Which of 12 crystals that contain arsenic has a minimum direct gap of 0.291 eV, within 0.040 eV, is determined by calculating the minimum direct gap of one candidate at a time with PBE in Quantum ESPRESSO. For each candidate, the formation energy from earlier calculations is given in the following table.

```
candidate      structure  formation energy (eV/atom)
Ga4In4As3P5           Cm                     -0.2898
Ga2AsP            P2_1/m                     -0.2463
LiAsO2              R-3m                     -1.1846
Al7GaAs4P4          Pmm2                     -0.5321
Al3GaSb2As2         Amm2                     -0.2783
Al3In3As5P          P3m1                     -0.3429
Zr2Co2SbAs           R3m                     -0.7768
GaCuAsCl      I2_12_12_1                     -0.2695
Ga3As2P            I-4m2                     -0.3650
Ga3AsP2             Imm2                     -0.3967
Al2In2SbAs2P        Pmm2                     -0.2897
K4BeAsP              R3m                     -0.4062
```

Within crystals that contain arsenic, earlier results associate a higher formation energy mostly with a smaller minimum direct gap, which guides the choice.

1. Starting with LiAsO2, the calculated minimum direct gap is 1.610 eV.
2. Since the value exceeds the target, the search moves to a higher formation energy and takes Ga3As2P (-0.3650 eV/atom). Its result is 0.585 eV.
3. This is above the target, so a crystal with a higher formation energy is taken next: GaCuAsCl, with a formation energy of -0.2695 eV/atom. It gives 0.316 eV.

The result agrees with the target of 0.291 eV within the tolerance, and this crystal is therefore the one that was sought.